Selection of a crystal by minimum direct gap from crystals of space group I-4m2

This search looked for a minimum direct gap of 1.32 eV, within 0.20 eV, among 10 crystals of space group I-4m2. The minimum direct gap was computed candidate by candidate with LAK in VASP.

The table below records the mean nearest-neighbour distance of each candidate, taken from earlier calculations.

```
candidate	mean nearest-neighbour distance (Å)
Al5As4P	2.4554
YTaGe2O8	1.8262
Al2In3P5	2.4872
Si3Ge5Sn2	2.5229
ZrHfO4	2.0715
Ga5As4P	2.4679
In5As4P	2.6623
MgScSe2I	2.6901
Al2BP3	2.2206
Lu2ScInN4	2.3219
```

The search drew on earlier results for crystals of space group I-4m2, in which a larger mean nearest-neighbour distance mostly coincided with a smaller minimum direct gap.

The search began with Al5As4P, which gave 2.29 eV. Too high. A larger mean nearest-neighbour distance was sought, and In5As4P, at 2.6623 Å, gave 0.44 eV. A straight line through the two latest results set the target near a mean nearest-neighbour distance of 2.5639 Å, so Si3Ge5Sn2, at 2.5229 Å, was calculated next. It gave 0.54 eV. The result lay below the target. The next candidate, Ga5As4P, had a smaller mean nearest-neighbour distance (2.4679 Å) and gave 1.27 eV. The match was found here, after four runs.